## Screening of films with (010) faces by surface energy

Which of 10 films with (010) faces has a surface energy of 0.98 J/m², within 0.10 J/m²? The surface energy is calculated for one candidate at a time, with r2SCAN in the unnamed code. Earlier calculations provide the mean nearest-neighbour distance of every candidate. The values are shown below.

```
candidate,crystal structure,film,mean nearest-neighbour distance (Å)
WMoSi2Ge2(010),Amm2,4.6 Å,2.5258
NiPdGe2(010),P2_1/m,7.0 Å,2.3508
SnPb4TeSe4(010),R3m,8.7 Å,2.8576
UReB4(010),Cmmm,13.9 Å,1.9872
Li3AlGa2O6(010),Cm,4.6 Å,1.7634
TiAl4Co(010),Amm2,5.9 Å,2.5216
NiCuAgSn(010),P2_1/m,4.3 Å,2.5535
Hf2NbVN4(010),Cm,4.7 Å,2.0581
ThZrTiO6(010),Cm,5.8 Å,1.9511
Pb2TeSe(010),C2/m,4.4 Å,2.8840
```

In the earlier results for films with (010) faces, the surface energy was mostly lower for crystals whose mean nearest-neighbour distance is larger. This trend guided the order in which candidates were examined. The calculation for the first candidate, SnPb4TeSe4(010), yields 0.27 J/m². A crystal with a smaller mean nearest-neighbour distance is required, as the last value is too low. NiCuAgSn(010), whose mean nearest-neighbour distance is 2.5535 Å, yields 0.96 J/m². The target 0.98 J/m² is thereby met, so this crystal was taken as the one looked for.